## A screen of crystals of space group P1 that contain phosphorus for a chosen band gap

We search 10 crystals of space group P1 that contain phosphorus for one with a band gap of 0.852 eV to within 0.060 eV. Candidates are calculated one after another using r2SCAN in VASP. Prior to these calculations, the structures were relaxed with PBEsol.

Each candidate's mean atomic mass is available beforehand and is shown below.

| candidate | mean atomic mass (u) |
|---|---|
| In12Bi2SbAs3P6 | 97.0 |
| In12BiSb2As3P6 | 93.4 |
| Al2Ga2AsPN2 | 40.9 |
| Al6Ga4In2As3P9 | 48.9 |
| Al10Sb5As4P | 60.5 |
| AlGaIn4P6 | 61.8 |
| Ga12BiSb2As3P6 | 70.8 |
| In4SbAsP2 | 89.7 |
| In4BiAsP2 | 100.6 |
| Ba2AsPBr2 | 90.1 |

Earlier results for crystals of space group P1 that contain phosphorus show a tendency for the band gap to be smaller when the mean atomic mass is higher. This is used to guide the selection. The search begins with AlGaIn4P6. Its band gap is 1.543 eV. With the result above the target, we continue with In4SbAsP2, whose mean atomic mass is higher at 89.7 u. It gives 0.000 eV. A straight line through the last two results puts the target at a mean atomic mass of about 74.3 u. Of the crystals left, Ga12BiSb2As3P6 comes nearest, with 70.8 u, and gives 0.146 eV. The search ends here without a match for the target of 0.852 eV. The results obtained so far, read alongside the guiding rule, indicate that the wanted crystal should have a mean atomic mass between 61.8 u and 70.8 u. No candidate that remains untried has a mean atomic mass in this interval. Of the crystals computed, AlGaIn4P6 came closest, with a value of 1.543 eV.